## Finding the biaxial strain in the (001) plane that gives HfO2 (P4_2/nmc) a chosen mean nearest-neighbour distance

For HfO2 (P4_2/nmc), we look for the biaxial strain in the (001) plane that gives a mean nearest-neighbour distance of 2.065 Å, to within 0.001 Å. Each run is a PET-OMAD-S calculation in UPET. The choice is restricted to 0, +0.5, +1 and +1.5 %, since these are the only settings at which a run can be made.

Starting at 0 %, we find 2.051 Å. So far the value is too low. Physics gives a clear hint here: stretching a crystal usually moves its atoms apart. Following that hint, we move to +1 % and obtain 2.061 Å.

By a straight-line estimate from the two latest runs, we need about +1.40 %. The closest setting is +1.5 %, which gives 2.066 Å. The search is finished, since this value is close enough to 2.065 Å. It took three runs.